Finding the biaxial strain in the (0001) plane that gives Ru (hcp) a chosen volume per atom

This section searches for the biaxial strain in the (0001) plane that gives Ru (hcp) a volume per atom of 13.84 Å³, within 0.03 Å³, using r2SCAN in VASP. Only the settings -1.6, -0.8, 0, +0.8 and +1.6 % can be used for runs.

A first run at 0 % yields 13.55 Å³. So far the result is too low, and stretching a crystal usually gives it more volume. The search therefore moves to +0.8 %, on the side that corrects this, and obtains 13.70 Å³. A linear estimate based on the last two runs points to about +1.55 %. At +1.6 %, the closest setting available, we obtain 13.86 Å³. With that, the target is reached within the tolerance and the workflow stops.